Searching crystals of four elements for a target volume per atom

There are 14 crystals of four elements to choose from. We want one with a volume per atom of 17.127 Å³, give or take 0.800 Å³. We calculate one candidate at a time with r2SCAN in the unnamed plane-wave code. The mean atomic mass of each candidate is already known. It is listed below.

```
candidate             mean atomic mass (u)
ScZn3InO6 (R3m)                         41
GaAg2BSe4 (I-4)                         77
NaLi2TlTe3 (P4/mmm)                     89
Ti6AlGaC2 (P4/mmm)                      41
ScInPdPt (F-43m)                       115
ZnAlInO4 (Imma)                         39
TaW2Mo2C5 (P3m1)                        80
NaScZn4As4 (P2/m)                       63
CoPtSiGe (Pmn2_1)                       89
BaSrCd4Sb4 (P2/m)                      116
Al8Co3Ni4Rh (P4/mmm)                    46
Ta2NbVO10 (Pmm2)                        48
ZrNbW2N2 (Amm2)                         97
Zr2HfTiO8 (I-4)                         45
```

I used a trend from earlier results for crystals of four elements. In these, a higher mean atomic mass mostly comes with a larger volume per atom.

We start with TaW2Mo2C5. The result is 10.582 Å³.

This is too low. So we pick a crystal with a higher mean atomic mass: ZrNbW2N2, with 97 u. It gives 13.530 Å³.

That value is too low. We move to a higher mean atomic mass and take ScInPdPt, whose mean atomic mass is 115 u. The result is 17.443 Å³.

This is within the tolerance. So this crystal is the one, found after three runs.